# The volume per atom of AlN (wurtzite) as a function of biaxial strain in the (0001) plane

To pin down the biaxial strain in the (0001) plane at which AlN (wurtzite) had a volume per atom of 10.47 Å³, within 0.03 Å³, a series of PET-OMat-S runs was made in UPET. Only a fixed set of settings was available for the simulations: -2, -1, 0, +1 and +2 %.

The first run, at 0 %, gave 10.63 Å³. With the current value too high, the search drew on a basic fact: stretching a crystal usually gives it more volume. Following it, the next run was made at −2 % and gave 10.31 Å³. A linear estimate from the last two runs put the target near −1.0 %, so the run was made at −1 %, the closest setting available. It gave 10.47 Å³. That settled it. The result lay within the tolerance, and three runs had been enough.

All of these runs are collected in the following table, in the order they were carried out.

| strain (%) | volume per atom (Å³) |
|---|---|
| 0 | 10.63 |
| −2 | 10.31 |
| −1 | 10.47 |